The aim is to determine the biaxial strain in the (10-10) plane at which the density of Si4Ge5Sn (R3m) reaches 4.383 g/cm³ to within 0.006 g/cm³. The question is addressed through calculations with PBEsol in VASP. Runs were possible at -1.5, -1, -0.5 and 0 % only, and the discussion below is confined to these settings.

The first calculation, at -1 %, gives 4.433 g/cm³. At 0 %, the calculation gives 4.372 g/cm³. This setting was selected because the preceding value was too high and because stretching a crystal usually lowers its density. The target falls between the values obtained at -1 % and at 0 %. A run at -0.5 %, lying between them, yields 4.403 g/cm³. The search ends without a setting that meets the tolerance. The settings -0.5 % and 0 % are adjacent, and their results enclose the target of 4.383 g/cm³, but both lie outside the permitted deviation. The closest result is that of 0 %, namely 4.372 g/cm³. Interpolating linearly between the two gives an estimate of about -0.18 %.